### Searching films that contain silver for a given work function

The question is which of 9 films that contain silver has a work function of 4.047 eV, within 0.030 eV. I calculated the work function one candidate at a time with PBEsol in VASP.

Here is the mean nearest-neighbour distance for each candidate, taken from earlier calculations:

| candidate | crystal structure | film | mean nearest-neighbour distance (Å) |
|---|---|---|---|
| AlAg(11-20) | WC type | 8.8 Å | 2.688 |
| ZnAg3(0001) | P6_3/mmc | 11.6 Å | 2.802 |
| AlAg3(100) | Pmmn | 6.9 Å | 2.800 |
| CuAgO(100) | P4_322 | 8.8 Å | 1.902 |
| Ag3Sn(100) | – | 7 Å, Ag at the surface | 2.912 |
| NiAg(11-20) | WC type | 6.7 Å | 2.460 |
| Mg3Ag(0001) | P6_3/mmc | 9.7 Å | 2.929 |
| Co3Ag2Pd(11-20) | – | 8 Å, Pd at the surface | 2.441 |
| Zr5HfAgAu2(100) | Fmm2 | 9.2 Å | 2.872 |

For films that contain silver, earlier results show that those with a larger mean nearest-neighbour distance mostly have a smaller work function, so I used that to guide the choice.

I started with AlAg(11-20), which gives 4.172 eV. With the value too high, the next candidate is AlAg3(100), with a larger mean nearest-neighbour distance (2.800 Å). It yields 4.714 eV. That result for AlAg3(100) goes against the trend, so the mean nearest-neighbour distance alone doesn't decide it. I continued from this point. Since the value is too high, the next choice is Mg3Ag(0001), whose mean nearest-neighbour distance is larger at 2.929 Å. The result is 4.050 eV. This crystal is the one I was searching for.